The question here is which of 12 crystals of space group Immm that contain carbon has a density of 12.754 g/cm³, within 0.500 g/cm³. We calculate the density for one candidate at a time with PET-OMAD-S in UPET.

The mean atomic mass is already known for every candidate, as listed below.

```
candidate  mean atomic mass (u)
Nb3CN2                       53
NbW2C3                       83
Ta2Nb3C5                     70
CaMg3C8                      17
Ta2GeC                      112
HfTa6C7                      96
HfTi2CN2                     52
Ca3MgC8                      20
Hf3CN2                       96
Ti3CN2                       31
Zr3CN2                       52
NbV3SiC3                     39
```

For crystals of space group Immm that contain carbon, earlier results suggest that the mean atomic mass and the density tend to rise together: a higher mean atomic mass mostly means a higher density. That guides which candidate to try.

We start with NbV3SiC3, which gives 5.945 g/cm³.

That is too low, so we pick a crystal with a higher mean atomic mass next: NbW2C3, whose mean atomic mass is 83 u. It gives 13.064 g/cm³.

This is close enough to the target of 12.754 g/cm³, so the search ends with this crystal after two runs.